### Screening crystals of three elements for a chosen mean nearest-neighbour distance

There are 11 crystals of three elements to choose from. We want a mean nearest-neighbour distance of 2.53 Å, with a tolerance of 0.04 Å. SevenNet 0.13.0 computes one candidate at a time with SevenNet-0. The following table shows the mean atomic mass for each candidate. These values are known in advance.

| candidate | structure | mean atomic mass (u) |
|---|---|---|
| MgZnO2 | Cmmm | 30.42 |
| CaPd2Si2 | I4/mmm | 61.82 |
| WSiC2 | P6_3mc | 58.99 |
| Al4CuRh | Cmmm | 45.73 |
| BAsO4 | P3_121 | 24.95 |
| KNbO3 | cubic perovskite | 36.00 |
| Al8Co3Ir5 | Amm2 | 84.61 |
| YNbPt2 | Amm2 | 142.99 |
| ZrSiO4 | P6_3mc | 30.55 |
| GaInS3 | P6_3/mmc | 56.14 |
| ZnCd2Te3 | Imm2 | 112.17 |

For crystals of three elements, mean atomic masses and mean nearest-neighbour distances mostly rise together in earlier results. So a higher mean atomic mass points to a larger mean nearest-neighbour distance. The choice follows this rule.

First candidate: BAsO4, with a mean nearest-neighbour distance of 1.52 Å. The value is too low. We choose ZnCd2Te3, whose mean atomic mass is higher, at 112.17 u. It returns 2.75 Å. A linear estimate asks for a mean atomic mass of about 96.57 u. Of the remaining crystals, Al8Co3Ir5 is nearest, with 84.61 u. This gives 2.54 Å. This matches the target of 2.53 Å. The crystal sought is found after three runs.